Which of 11 crystals that contain sodium has a mean nearest-neighbour distance of 2.738 Å, within 0.040 Å? To answer this, the mean nearest-neighbour distance was calculated one candidate at a time using PET-OMAD-S in UPET 0.3.1.

Each candidate is listed below together with its mean atomic mass, which was known in advance.

| candidate | mean atomic mass (u) |
|---|---|
| Ba6NaLiN2 (P-6m2) | 88.19 |
| Na2AuSn (F-43m) | 90.41 |
| Na6Sn2S7 (C2/c) | 39.99 |
| NaHF2 (I4/mcm) | 15.50 |
| NaAg2 (cubic Laves) | 79.58 |
| K7NaO4 (P-43m) | 30.06 |
| Na7W (Pm-3) | 43.10 |
| NaSnSb (P6_3mc) | 87.82 |
| Na2ZrMoO6 (R3) | 32.91 |
| NaLaAl2As2 (Pm) | 60.95 |
| Na3Sn (I4/mmm) | 46.92 |

For crystals that contain sodium, earlier results indicate that a higher mean atomic mass usually goes together with a larger mean nearest-neighbour distance. This helped in deciding which candidate to try.

The first candidate is Na7W, whose mean nearest-neighbour distance comes out as 2.991 Å. As this is too high, a crystal with a lower mean atomic mass was needed, so Na2ZrMoO6 (mean atomic mass of 32.91 u) came next and gave 2.019 Å. A straight line through the last two results puts the target at a mean atomic mass of about 40.45 u. Of the remaining candidates, Na6Sn2S7 comes closest with 39.99 u, and it gives 2.565 Å. This brings the search to an end without a result. The computed values and the rule behind the search point to a mean atomic mass from 39.99 u to 43.10 u for the crystal we want, and the list of untried candidates contains nothing in that window. The closest we came was Na6Sn2S7, at 2.565 Å.